This search goes through 11 crystals of space group R3m one at a time, calculating the maximum zone-centre phonon frequency without LO shift with PBE+D3 in CP2K, until one reaches 893.40 cm⁻¹ within 20.00 cm⁻¹. The table gives the mean nearest-neighbour distance of each candidate, taken from earlier calculations.

```
candidate  mean nearest-neighbour distance (Å)
Al2PN                                     2.03
SiGeSn2                                   2.64
In2TeSe                                   2.77
ZnGeN2                                    1.89
Ga2SbAs                                   2.53
BiSbS3                                    2.76
GeSiC2                                    1.78
Al2AsP                                    2.40
BiSbTe3                                   3.09
HgPbS2                                    2.79
Al2TeSe                                   2.56
```

The choice is guided by earlier results for crystals of space group R3m: in these, a larger mean nearest-neighbour distance usually comes with a lower maximum zone-centre phonon frequency without LO shift. First up is SiGeSn2: its maximum zone-centre phonon frequency without LO shift comes out at 324.96 cm⁻¹. Too low. A smaller mean nearest-neighbour distance should help, so GeSiC2 (1.78 Å) comes next, giving 904.39 cm⁻¹. So this is the one, and the search is complete after two runs.